We look for the biaxial strain in the (001) plane that gives CuInS2 (I-42d) a volume per atom of 22.03 Å³, within 0.03 Å³, using PBE calculations in GPAW. The settings that can be run are -2, -1, 0, +1 and +2 %, and nothing in between.

The search begins at 0 %, which gives 21.87 Å³. So far the result is too low, and it is known that stretching a crystal usually gives it more volume. The search therefore continues with +1 % and obtains 22.02 Å³. The target of 22.03 Å³ is now met within the tolerance, and the search is complete.